Y2Al8Co (P4/mmm): adjusting pressure to reach a prescribed lattice parameter c

The aim is to find the pressure at which the lattice parameter c of Y2Al8Co (P4/mmm) reaches 10.830 Å, within 0.020 Å. This is determined by a series of PBE calculations in the unnamed plane-wave code. Calculations are available only at the following settings: 0, 5, 10 and 15 GPa.

Starting at 0 GPa, one obtains 11.176 Å. The result up to this point is too high. Given that pressure usually shortens the lattice parameters, the setting 5 GPa is examined next. It gives 10.983 Å. Drawing a straight line through the two most recent points, one expects the target at roughly 9.0 GPa. The run at 10 GPa, the nearest available setting, gives 10.826 Å. With this result inside the tolerance, the search is complete after three runs.